# Which of the films with (11-20) faces has the ionisation energy we need

Out of 12 films with (11-20) faces, we want the one with an ionisation energy of 3.975 eV within 0.090 eV. The ionisation energy comes from PBE calculations in Quantum ESPRESSO 7.5, done candidate by candidate. From earlier calculations we already know the band gap of every candidate. Here they are:

| candidate | crystal structure | film | band gap (eV) |
|---|---|---|---|
| BaMg2P2(11-20) | P-3m1 | 11.0 Å | 1.23 |
| YScInN3(11-20) | P3m1 | 6.7 Å | 0.91 |
| CaMg2Bi2(11-20) | P-3m1 | 9.6 Å | 0.63 |
| Ga3AsP2(11-20) | P3m1 | 7.9 Å | 1.21 |
| NaYS2(11-20) | R-3m | 8.0 Å | 2.47 |
| KIn2AgSe2(11-20) | P-3m1 | 8.1 Å | 0.56 |
| SrCaBr4(11-20) | R-3m | 7.8 Å | 3.45 |
| Al4C3(11-20) | R-3m | 6.7 Å | 1.45 |
| ZnHgS2(11-20) | R3m | 8.1 Å | 1.35 |
| Sn4PbTe2S3(11-20) | R3m | 4.3 Å | 1.21 |
| BN(11-20) | wurtzite | 10.2 Å | 4.03 |
| LuAlO3(11-20) | R3c | 5.2 Å | 3.40 |

To pick candidates we lean on earlier results for films with (11-20) faces: those with a larger band gap mostly have a higher ionisation energy.

Our first calculation is for ZnHgS2(11-20): 5.924 eV. That is too high, so next we take a crystal with a smaller band gap: KIn2AgSe2(11-20), whose band gap is 0.56 eV. It gives 3.915 eV. KIn2AgSe2(11-20) meets the target with 3.915 eV, after two runs.